## Search among crystals that contain indium for a crystal with a given effective electron mass

Among 8 crystals that contain indium, we look for one with an effective electron mass of 0.10 mₑ within 0.02 mₑ, calculating candidates one at a time with PBEsol in GPAW 26.7.0.

The table lists the minimum direct gap of each candidate from previous calculations.

\begin{tabular}{lrr}
\hline
candidate & structure & minimum direct gap (eV) \\
\hline
CsRbLiInCl6 & F-43m & 2.9 \\
LaInTeSe & R3m & 1.3 \\
Al2In2BAs5 & Cm & 0.3 \\
YSc2In2N5 & Cm & 1.3 \\
RbMgInP2 & P-4m2 & 1.0 \\
NaIn3P2Te2 & P-4m2 & 0.4 \\
Sc2AlInSe6 & R3 & 0.8 \\
K2GaInSe4 & I-42m & 2.0 \\
\hline
\end{tabular}

Among crystals that contain indium, a larger minimum direct gap has mostly gone with a larger effective electron mass in earlier results. The choice is guided by this. First, K2GaInSe4 is calculated, giving 0.22 mₑ. A smaller minimum direct gap should lower the result, so LaInTeSe (1.3 eV) is calculated next, giving 0.68 mₑ. Contrary to the rule of thumb, the result moved away from the target with LaInTeSe. Factors other than the minimum direct gap play a role, and we go on. Being too high, the result calls for a smaller minimum direct gap. Al2In2BAs5, with 0.3 eV, gives 0.09 mₑ. This is the crystal sought, and the search ends.